The thickness of a film with (100) faces at which the density of states near the Fermi level of ZrSi (Pnma) reaches 0.91 states/eV per atom, within 0.02 states/eV per atom, is sought. It is determined by calculations with PBEsol in GPAW. Only the settings 3.5, 6.9, 10.4 and 13.9 Å can be used for runs.

The search is begun at 13.9 Å, where 0.53 states/eV per atom is found.
The first run was made at an extreme of the available settings, and the value obtained was too low. Only the settings on one side therefore remain, and 6.9 Å is taken next. It gives 0.56 states/eV per atom.
Since the target was approached but not reached, the search is continued to 3.5 Å, where 0.92 states/eV per atom is obtained.
The tolerance is met, and no further runs are needed. In all, three runs were made.